This search aimed to find, among 14 crystals that contain hafnium, one whose longitudinal speed of sound came within 0.10 km/s of 5.72 km/s. Each candidate was calculated in turn with PET-MAD-S 1.6 using UPET 0.3.1.

Before the search, the mean nearest-neighbour distance of every candidate was available from earlier work, and these values were tabulated as follows.

| candidate | structure | mean nearest-neighbour distance (Å) |
|---|---|---|
| Zr3HfRe8 | P3m1 | 2.74 |
| HfTiC2 | P4/mmm | 2.25 |
| Hf3Nb5C8 | Amm2 | 2.24 |
| ZrHfNb2N4 | Pmm2 | 2.23 |
| HfMoN2 | P-3m1 | 2.24 |
| ZrHf3N4 | Cmmm | 2.26 |
| Hf3TaSiC | Aem2 | 2.52 |
| Hf2VCN2 | P3m1 | 2.18 |
| HfZnP2 | R3m | 2.43 |
| ZrHf2NbN4 | Cmmm | 2.26 |
| ZrHf2TiN4 | Cm | 2.21 |
| HfW2MoN4 | P-3m1 | 2.20 |
| HfAgGe | I4/mmm | 2.71 |
| HfSi3Ge2N8 | Cc | 1.77 |

In selecting candidates, I relied on the trend found earlier for crystals that contain hafnium: those with a larger mean nearest-neighbour distance mostly showed a lower longitudinal speed of sound. First, HfZnP2 was calculated, with a result of 4.08 km/s. To bring the value up, the search moved to a smaller mean nearest-neighbour distance: Hf2VCN2, with 2.18 Å, gave 6.16 km/s. A linear estimate from the last two results put the target near a mean nearest-neighbour distance of 2.23 Å. The closest remaining candidate was ZrHfNb2N4 (2.23 Å), which gave 7.09 km/s. With ZrHfNb2N4, the value moved further from the target, against expectation. This indicated that other factors besides the mean nearest-neighbour distance played a part, and the search continued. To bring the value down, the search moved to a larger mean nearest-neighbour distance: ZrHf3N4, with 2.26 Å, gave 5.74 km/s. This crystal met the target within the tolerance, which concluded the search after four runs.